The task is to find, among 12 crystals that contain aluminium, a crystal whose effective electron mass is 0.58 mₑ within 0.02 mₑ. Each candidate is computed in turn with r2SCAN in VASP. Before starting, we collect the band gap of each candidate from earlier calculations in a table.

```
candidate,structure,band gap (eV)
Al3GaSb3P,R3m,0.68
Al7As3P4,R3m,1.56
Al2GaB3As6,P3m1,0.41
Al2In3P5,R3m,1.57
AlInCdO4,R3m,1.51
AlGa2As3,P3m1,1.24
Al2InB3As6,Cm,0.41
LaY2AlO6,Cmc2_1,5.02
Al5In3Sb8,P3m1,0.67
LaLuAl2O6,Fm-3m,3.79
Al2InSb2As,Cm,0.97
ZnAl2O4,spinel,4.78
```

Earlier results for crystals that contain aluminium show that those with a larger band gap mostly have a larger effective electron mass. This guides the choice of the next candidate.

To start, we take Al2InB3As6, which gives 0.11 mₑ. Too low, then. Next is LaY2AlO6, whose band gap of 5.02 eV is larger, and it yields 0.57 mₑ. That result matches the target of 0.58 mₑ, and the search stops after two runs.